**Picking a candidate from crystals that contain platinum by density of states near the Fermi level**

Among 13 crystals that contain platinum, we want one whose density of states near the Fermi level is 1.147 states/eV per atom, within 0.030 states/eV per atom. The density of states near the Fermi level is calculated for each candidate in turn, with revPBE in Quantum ESPRESSO. The geometries were taken as relaxed with PBEsol, a different method from the one used for these results. Each candidate's mean atomic mass is known beforehand and is listed here.

```
candidate,structure,mean atomic mass (u)
Co2Pt2Si3Ge,Pm,83.11
YPt,Pnma,141.99
PtSi,Pnma,111.58
AuPt3,Cmmm,195.55
NiPtGe2,Pmn2_1,99.76
CoPtGe2,P2_1,99.82
Al4Co2NiPt,P4/mmm,59.95
CoCu2Pt,Pmmm,95.28
CoPt5Si2Ge,Amm2,129.24
Co3Pt2Re3,P-6m2,140.70
FeNiPt2,P-6m2,126.17
SrPt2As2,P4/nmm,125.52
CoNiPt2Si4,Pm,77.52
```

Earlier results for crystals that contain platinum show that a higher mean atomic mass mostly goes with a higher density of states near the Fermi level. We use that to guide the choice.

The first candidate is PtSi, and its density of states near the Fermi level comes out at 0.223 states/eV per atom. Below target, so on to AuPt3, where the mean atomic mass is higher (195.55 u). It gives 1.147 states/eV per atom. This crystal fits the requirement, which wraps up the search after two runs.